The goal is to find, among 14 crystals of space group P-6, a crystal with a density of 7.657 g/cm³. A deviation of 0.300 g/cm³ is accepted. The density of each candidate is computed separately with PBEsol in Quantum ESPRESSO.

The known mean atomic mass of each candidate is given in the following table.

| candidate | mean atomic mass (u) |
|---|---|
| BaSr2Cl6 | 58 |
| Ta3Al3As8 | 87 |
| TiTaWN3 | 76 |
| NbMoN2 | 54 |
| Hf3Rh3Si2Ge | 108 |
| LaYH6O6 | 24 |
| ZrTa2Nb2MoN6 | 68 |
| V3Al3As8 | 60 |
| Hf3Ge3N8 | 62 |
| Pt6Si2Ge | 144 |
| TiMoN2 | 43 |
| ZrWN2 | 76 |
| ZrMoN2 | 54 |
| Nb3Al3As8 | 69 |

The choice of candidates follows a trend seen in earlier results for crystals of space group P-6. In these, a higher mean atomic mass usually comes with a higher density.

1. We start with ZrTa2Nb2MoN6. The calculation gives 9.988 g/cm³.
2. The target is lower than this result. A candidate with a lower mean atomic mass is therefore chosen. ZrMoN2, at 54 u, gives 7.767 g/cm³.

This matches the target of 7.657 g/cm³ within the tolerance. It is the crystal that was sought.